**Tuning the volume per atom of ZrVSe2S2 (P-3m1) by biaxial strain in the (0001) plane**

Calculations with PBE+D3(BJ) in VASP 6.6.1 determine the biaxial strain in the (0001) plane at which the volume per atom of ZrVSe2S2 (P-3m1) comes to 19.5 Å³, within 0.1 Å³. Runs are available only at -1.5, 0, +1.5 and +3 %.

Starting at +3 % gives a value of 20.9 Å³. So far the value was too high. The next setting, +1.5 %, lies on the side indicated by the fact that stretching a crystal usually gives it more volume. Its result was 20.5 Å³. A straight line through the last two runs reaches the target at about -2.3 %. The nearest available setting, -1.5 %, gives 19.6 Å³. This lies within the tolerance of the target, so the search ends.

The complete sequence of runs is given in the following table.

| strain (%) | volume per atom (Å³) |
|---|---|
| 3 | 20.9 |
| 1.5 | 20.5 |
| -1.5 | 19.6 |